Which of 11 crystals of two elements has a volume per atom of 16.1 Å³, within 1.0 Å³? The volume per atom is calculated with PBE in the unnamed code, one candidate at a time.

Candidates, with their mean atomic mass as already known:

\begin{tabular}{lr}
\hline
candidate & mean atomic mass (u) \\
\hline
B3F2 (P4/mbm) & 14 \\
NaRu3 (P6/mmm) & 82 \\
Cu3Sn2 (P-3m1) & 86 \\
BiS (P4mm) & 121 \\
GaN (Pm-3n) & 42 \\
SbI2 (rutile) & 125 \\
Hf3C2 (C2/m) & 112 \\
Na2Hg (antifluorite) & 82 \\
Ti8H (I-4m2) & 43 \\
CsTl (P4/mmm) & 169 \\
MoBi (rock salt) & 152 \\
\hline
\end{tabular}

The search is guided by earlier results for crystals of two elements, in which a higher mean atomic mass mostly came with a larger volume per atom. Run 1: B3F2, with a volume per atom of 10.1 Å³. The value is too low. The candidate GaN has a higher mean atomic mass, 42 u, and its result is 14.4 Å³. By a linear estimate, the target corresponds to a mean atomic mass of about 53 u. Among the remaining crystals, Ti8H at 43 u is closest. It gives 15.8 Å³. This crystal is the one sought, and the search stops after three runs.